At what strain along [100] under uniaxial stress would the mean nearest-neighbour distance of NbAl2Ni (I-4m2) reach 2.6860 Å, within 0.0005 Å? Calculations with PBE in VASP were used to find out. Only a fixed set of settings was available for the simulations: -1, 0, +1 and +2 %.

The initial run was made at +1 % and gave 2.6934 Å. The value so far was too high. Since stretching a crystal usually moves its atoms apart, the next run used 0 %, which gave 2.6898 Å. A linear estimate from the last two runs put the target near -1.1 %, so the run was made at -1 %, the closest setting available. It gave 2.6863 Å. The value was within the tolerance of the target, which ended the search after three runs.